Which of 14 crystals of three elements has a band gap of 8.81 eV, within 0.10 eV? The band gap is calculated with HSE06 in VASP 6.6.1, one candidate at a time. The calculations used structures previously relaxed with PBE. Candidates and their mean atomic masses, known in advance:

```
candidate         structure  mean atomic mass (u)
TiGeO3     cubic perovskite                  33.7
MgZnTe2               P-4m2                  86.2
Al3Ga2As5             I-4m2                  59.5
ZrPdSn         half-Heusler                 105.5
Al3InSb4              P-43m                  85.4
MgZn2O3                P3m1                  33.8
NaYF4                  R-3m                  31.3
LiAgS          half-Heusler                  49.0
MgZnSe2              P6_3mc                  61.9
AlGa3S6                  Cm                  42.9
ScInO3                   Cm                  41.6
Cd3Te2S               I-4m2                 104.1
AlInAs2                P3m1                  72.9
La2CdTe4              I-42d                 128.7
```

Earlier results for crystals of three elements show that those with a higher mean atomic mass mostly have a smaller band gap. This trend, which holds for crystals of three elements, was used to guide the choice.

1. La2CdTe4 is calculated first: 1.15 eV.
2. The value falls short of the target. A lower mean atomic mass is chosen, that of NaYF4 (31.3 u), giving 8.84 eV.

This crystal is the one sought, and the search ends here.